Here we search among 13 crystals that contain hafnium for one with a density of 6.80 g/cm³, within 0.30 g/cm³. Each candidate is calculated in turn with PBEsol in GPAW.

The mean atomic mass needs no new calculation. The values for all candidates are these:

| candidate | mean atomic mass (u) |
|---|---|
| HfGe2 (Fddd) | 107.92 |
| HfSiSn2O8 (Pmmm) | 47.67 |
| Zr5HfN6 (P-6m2) | 59.89 |
| Hf3Si2 (P4/mbm) | 118.33 |
| HfTiS4 (I4_1/amd) | 59.10 |
| SrHfTiPbO6 (F-43m) | 61.72 |
| ZrHf2O6 (C222) | 60.47 |
| HfCo2Si (P4/mmm) | 81.11 |
| HfSnSe2S2 (C2) | 86.54 |
| HfNi (Cmcm) | 118.59 |
| HfAl2PbO6 (R32) | 53.56 |
| HfW3Si8 (Cmmm) | 79.56 |
| Hf2SeN2 (Immm) | 92.79 |

Among crystals that contain hafnium, a higher mean atomic mass has mostly gone together with a higher density in earlier results. This helps us decide which candidate to try. We start with HfCo2Si, which gives 10.69 g/cm³. The result is above the target, so we pick a crystal with a lower mean atomic mass. HfSiSn2O8, at 47.67 u, gives 7.01 g/cm³. The value agrees with the target within the tolerance, and the search is complete after two runs.